## Screening crystals of two elements by volume per atom

Calculations with PBE+rVV10 in VASP are used to find which of 11 crystals of two elements has a volume per atom of 29.4 Å³, within 0.8 Å³. They are made for one candidate at a time. Before any calculation, we have the mean atomic mass of each candidate, as listed below.

| candidate | structure | mean atomic mass (u) |
|---|---|---|
| TaSe2 | CdI2 type | 113 |
| GaSb | zinc blende | 96 |
| BeTe | zinc blende | 68 |
| GaN | wurtzite | 42 |
| Li2Se | antifluorite | 31 |
| FeI2 | CdI2 type | 103 |
| BN | R3m | 12 |
| LaTe | rock salt | 133 |
| HgS | zinc blende | 116 |
| GaP | wurtzite | 50 |
| GaAs | zinc blende | 72 |

Within crystals of two elements, earlier results show a higher mean atomic mass mostly paired with a larger volume per atom, and this is what guides the choice here. First we calculate FeI2, which gives 31.1 Å³. Too high. Following the rule of thumb, we choose GaSb, whose mean atomic mass of 96 u is lower, and find 29.5 Å³. Since the result is within the tolerance, the search has found its crystal.